The task is to pick, from 11 crystals that contain gallium, a crystal whose band gap is 1.5 eV, give or take 0.1 eV. Each candidate is calculated in turn with LDA, using SIESTA. These calculations did not relax the structures themselves. The structures had already been relaxed with HSE06.

To guide the search, we can use the mean atomic mass, which is known for all candidates. Here it is:

```
candidate,structure,mean atomic mass (u)
AlGa2N3,P3m1,34.7
GaCd2CuS4,I-42m,60.8
Sc3Ga5N8,I-4m2,37.2
Sc3Ga3WO12,R3,37.9
GaInO3,P6_3/mmc,46.5
AlGaO3,R3c,28.9
AlGaAg2O4,P-3m1,47.1
GaAgTe2,I-42d,108.2
Al2GaBiO6,R3,42.9
MgGa2SiAs4,Ama2,61.4
MgGa2SiAs4,I-4,61.4
```

Among crystals that contain gallium, a higher mean atomic mass mostly goes together with a smaller band gap, as earlier results show. This gives us a useful hint for choosing the next candidate. The first candidate is AlGaAg2O4. Its band gap comes out as 0.9 eV. Since the value is too low, a crystal with a lower mean atomic mass is chosen next. This is Sc3Ga3WO12, with 37.9 u, and it gives 3.3 eV. A linear estimate from the last two results suggests a mean atomic mass of about 44.8 u. Among the crystals still left, GaInO3 is nearest, at 46.5 u. Its result is 1.5 eV. This lies close enough to 1.5 eV, so the search ends with this crystal after three runs.